Using HSE06@PBE in GPAW 26.7.0, we calculate the minimum direct gap of 8 crystals of space group P2_1 one at a time until one reaches 1.65 eV, within 0.10 eV. All structures had been relaxed with PBE before the properties were calculated with a different method.

The mean atomic mass is already known for every candidate and is listed below:

| candidate | mean atomic mass (u) |
|---|---|
| Al2GaAsN2 | 38 |
| YTaO4 | 56 |
| YInPb2Te5 | 140 |
| KBiP2Se6 | 78 |
| CsPH2O4 | 29 |
| LuNbO4 | 55 |
| HfGeO4 | 53 |
| CsSbH2O4 | 40 |

Earlier results for crystals of space group P2_1 show that those with a higher mean atomic mass mostly have a smaller minimum direct gap, and we use this to guide the choice of the next candidate.

The first candidate is YTaO4, whose minimum direct gap comes out at 5.28 eV.

That is too high, so the next candidate should have a higher mean atomic mass: YInPb2Te5, with 140 u, which gives 1.71 eV.

This crystal satisfies the target of 1.65 eV, which ends the search.